# Finding the biaxial strain in the (0001) plane that gives Si8GeSn (R3m) a chosen volume per atom

The question is at which biaxial strain in the (0001) plane the volume per atom of Si8GeSn (R3m) reaches 23.51 Å³, within 0.04 Å³. Calculations with GFN1-xTB in tblite 0.8.0 answer it. Runs are available only at -0.75, 0, +0.75 and +1.5 %.

At 0 %, the first run gives 23.03 Å³.

The next run uses +1.5 % and gives 23.53 Å³. This choice follows from the last result, which was too low, and from the fact that stretching a crystal usually gives it more volume.

With this, the target is reached. Two runs were needed in total.